This search asks which pressure gives AlGa2InSb4 (Cm) a change in volume per atom of −7.9 %, with a tolerance of 0.4 %. The answer comes from a series of calculations with LDA in SIESTA 5.4.2. Only 1.5, 3, 4.5 and 6 GPa are available as settings for the runs, and any answer must be chosen from among them.

A first run at 1.5 GPa gives us −2.7 %.

Since the first run sat at the edge of the available settings and its value was too high, all remaining candidates lie on one side. Of these, 4.5 GPa comes next, and it gives −7.1 %.

The value moved toward the target without reaching it, so we take a further step to 6 GPa. The result is −8.9 %.

The target −7.9 % lies between the results for 4.5 GPa and 6 GPa, which are neighbouring settings, yet neither result falls within the tolerance. The closer of the two is 4.5 GPa, with −7.1 %. A straight line between the two results would reach the target at about 5.2 GPa.

All the runs from this walk-through are gathered in the next table, listed from first to last.

| pressure (GPa) | change in volume (%) |
|---|---|
| 1.5 | −2.7 |
| 4.5 | −7.1 |
| 6 | −8.9 |